For Ge4TeSeS2 (Pm), we searched for the biaxial strain in the (001) plane at which the band gap equals 1.09 eV to within 0.01 eV, using G0W0@PBE as implemented in VASP. The crystal structures used here had been relaxed beforehand with rev-vdW-DF2. Runs could be performed only at -1, 0, +1 and +2 %.

We started at 0 %, which gives 0.96 eV. This is too low, and a single run does not show in which direction to move, so a second run was made at +2 %. It gives 1.12 eV. Now the target is enclosed by the runs at 0 % and +2 %, and the next run is placed between them, at +1 %. It gives 1.09 eV. This is within the tolerance of the target, and the search ends here.